Finding the pressure that gives GaInO3 (I4/mcm) a target band gap

Calculations with PBE+D3(BJ) in CP2K are used to find out at which pressure the band gap of GaInO3 (I4/mcm) equals 0.50 eV, to within 0.01 eV. The crystal structures used here were relaxed beforehand with PBE. Only the settings 0, 3, 6, 9 and 12 GPa can be computed.

The first run, at 0 GPa, gives 0.43 eV. The first run used the setting at one end of the available range, and its result was too low. Only settings on one side of it remain, so the next run uses 3 GPa, which gives 0.47 eV. The last two results define a straight line that reaches the target at about 5.3 GPa. Since the closest setting available is 6 GPa, the next run uses it and gives 0.48 eV. From the last two runs, a linear estimate puts the target at about 12.0 GPa. The run is made at 12 GPa, the nearest available setting, and gives 0.53 eV. A linear estimate from the last two results places the target near 8.4 GPa. The next run is therefore at 9 GPa, the closest setting available, and it gives 0.50 eV. The search is complete after five runs, because this value is within the tolerance.

The table below lists every run described above, in the order in which it was made.

```
pressure (GPa),band gap (eV)
0,0.43
3,0.47
6,0.48
12,0.53
9,0.50
```